Finding the pressure at which BaF2 (fluorite) reaches a target lattice parameter a

At which pressure does the lattice parameter a of BaF2 (fluorite) come to 5.93 Å, within 0.01 Å? This was determined from PBEsol calculations in VASP. Within this study, runs can be made at 0, 4, 8 and 12 GPa and at no other setting.

Our initial setting of 0 GPa gives 6.13 Å.

At this stage the result was too high. It is known that pressure usually shortens the lattice parameters, so 4 GPa was chosen next, giving 6.02 Å.

At 8 GPa, the setting closest to the linear estimate of 7.3 GPa, the result is 5.93 Å.

The target is thus reached at 8 GPa, with 5.93 Å, after three runs.